Calculations with EAM in LAMMPS 22 Jul 2025 are used to find a pressure for CoCuAu (P3m1). At that setting, the volume per atom should equal 12.98 Å³ within 0.04 Å³. Runs are possible at 0, 2.5, 5, 7.5 and 10 GPa, and at no other setting.

The first run, at 0 GPa, gives 13.60 Å³. So far the result is too high. It is known that pressure lowers the volume per atom. The search therefore moves to 5 GPa. The value there is 13.16 Å³. On a linear estimate, the target lies at about 7.0 GPa. The nearest setting we can use is 7.5 GPa. There the value is 12.96 Å³. This is within the tolerance. No further run is needed.